Searching crystals that contain nitrogen for a chosen volume per atom

We look for the crystal among 11 crystals that contain nitrogen whose volume per atom is 24.645 Å³, within 0.500 Å³, and calculate the volume per atom of one candidate at a time with PBE+D4 in CP2K. The following table gives the known mean atomic mass of all candidates.

| candidate | structure | mean atomic mass (u) |
|---|---|---|
| Ga4As2PN | I-4 | 59.21 |
| In3AsN2 | Imm2 | 74.57 |
| In2PN | P-4m2 | 68.66 |
| Ba6Bi2PN | P-6m2 | 128.69 |
| AlN | wurtzite | 20.49 |
| GaIn2As2N | I-4m2 | 77.20 |
| Si2N2O | Cmc2_1 | 20.04 |
| AlBN2 | P-3m1 | 16.45 |
| Ga3PN2 | Amm2 | 44.69 |
| AlInSbN | P3m1 | 69.39 |
| AlGaSbN | R3m | 58.12 |

Among crystals that contain nitrogen, a higher mean atomic mass mostly goes with a larger volume per atom, as earlier results show. The search uses this to pick candidates.

1. The first candidate is In2PN, and its volume per atom is 20.457 Å³.
2. Since the value is too low, the search moves to GaIn2As2N, whose mean atomic mass is higher at 77.20 u. Its result is 22.065 Å³.
3. The value lies below the target, and Ba6Bi2PN, with a higher mean atomic mass of 128.69 u, comes next. The calculation yields 38.368 Å³.

This search ends without success. Judging by the guiding rule and the results to date, the wanted crystal should show a mean atomic mass from 77.20 u to 128.69 u. The candidates not yet tried all lie outside that interval. The closest value comes from GaIn2As2N: 22.065 Å³.